Using HSE06@PBE in GPAW, we search for the thickness of a film with (11-20) faces at which MgZnO2 (R3m) has an electron affinity of 3.344 eV, to within 0.010 eV. The crystal structures had been relaxed with PBEsol before these calculations. Calculations are available only at 4.9, 6.5, 8.1 and 9.7 Å.

The calculation at 4.9 Å, the starting point, gives 3.183 eV. At the extreme setting the first result was too low, which leaves settings on one side only. The next run, at 8.1 Å, gave 3.337 eV. The result meets the target of 3.344 eV within the tolerance, ending the search after two runs.